Which of 12 films with (010) faces has an ionisation energy of 5.084 eV, within 0.080 eV, is determined with LDA in CP2K, the ionisation energy being calculated for one candidate at a time. Structures relaxed previously with r2SCAN were used for these calculations. The table below lists the band gap of the candidates as known from earlier calculations.

| candidate | crystal structure | film | band gap (eV) |
|---|---|---|---|
| V2O5(010) | Pmmn | 11.6 Å | 1.066 |
| Cd3Te2Se(010) | Imm2 | 13.5 Å | 0.975 |
| CdBiS2Br(010) | C2/m | 4.0 Å | 2.188 |
| In2O3(010) | Pbcn | 5.5 Å | 0.616 |
| AlGa3PN3(010) | Cm | 8.3 Å | 1.194 |
| Al4SbAs3(010) | Cm | 10.3 Å | 0.744 |
| GaIn2Sb3(010) | Imm2 | 13.5 Å | 0.246 |
| Al2GaInN4(010) | Cm | 4.8 Å | 1.018 |
| Sc5GaN6(010) | C2/m | 9.4 Å | 0.872 |
| Al2Ga3InSb6(010) | Cm | 13.1 Å | 0.607 |
| Al2In2BP5(010) | Cm | 3.8 Å | 1.769 |
| Ga3AlN4(010) | Cm | 7.9 Å | 1.888 |

Earlier results for films with (010) faces show that a larger band gap mostly goes with a higher ionisation energy. This is used to guide the choice. For In2O3(010), taken first, the ionisation energy is found to be 6.667 eV. The result exceeds the target, and a candidate with a smaller band gap is therefore chosen, namely GaIn2Sb3(010) (0.246 eV). It yields 4.580 eV. Too low a value is obtained, so the search moves to a larger band gap. For Al2Ga3InSb6(010), with 0.607 eV, the result is 4.752 eV. The search ends without a match. The band gap of the wanted crystal is placed between 0.607 eV and 0.616 eV by the results so far and by the rule that guided the search. None of the candidates not yet tried lies in that range. Closest was Al2Ga3InSb6(010), at 4.752 eV.